**Search among crystals that contain manganese for a given maximum instantaneous d-shell moment**

Which of 13 crystals that contain manganese has a maximum instantaneous d-shell moment of 4.186 μB, within 0.100 μB? The maximum instantaneous d-shell moment is calculated with PBEsol+DMFT in w2dynamics 1.1.5 on the bands of Quantum ESPRESSO 7.5, one candidate at a time. Prior to these calculations, all structures had been relaxed with PBEsol. The calculations assume a paramagnet at 600 K.

For reference, the maximum lasting d-shell moment of each candidate, known from previous calculations, is tabulated here.

| candidate | max. lasting moment of a d shell (μB) |
|---|---|
| Mn3Ni2Pt (Pmma) | 3.728 |
| MnAl2Si (P6_3/mmc) | 0.246 |
| Mn3Fe6SiGe2 (Immm) | 2.770 |
| Mn4Co2SiSn (P-4m2) | 3.080 |
| MnIn2AgSe3S (Cm) | 4.160 |
| Mn2PdPt (Pmmm) | 3.930 |
| Mn3Ge2Pb (P6/mmm) | 1.962 |
| Mn3GaCo4 (P4/mmm) | 3.295 |
| Mn12Al3Ga (Im-3m) | 1.859 |
| Mn4Al3 (I4/mmm) | 0.439 |
| MnSi2 (P4/mmm) | 0.226 |
| CaMnAsF (P4/nmm) | 4.350 |
| Mn3Sn (P6_3/mmc) | 2.043 |

Previous results show that, for crystals that contain manganese, the maximum lasting d-shell moments and maximum instantaneous d-shell moments mostly rise together: a larger maximum lasting d-shell moment goes with a larger maximum instantaneous d-shell moment. The choice was made accordingly.

Starting with Mn3Sn, a maximum instantaneous d-shell moment of 2.700 μB is obtained.

Below target, hence a candidate with a larger maximum lasting d-shell moment: CaMnAsF (maximum lasting d-shell moment 4.350 μB) gives 4.425 μB.

A straight line through the last two results puts the target at a maximum lasting d-shell moment of about 4.030 μB. Of those left, Mn2PdPt comes nearest (3.930 μB) and gives 4.026 μB.

Linear estimate: maximum lasting d-shell moment about 4.098 μB. The closest remaining candidate is MnIn2AgSe3S, at 4.160 μB. Result: 4.225 μB.

With this result the search ends, since this crystal is the one being looked for.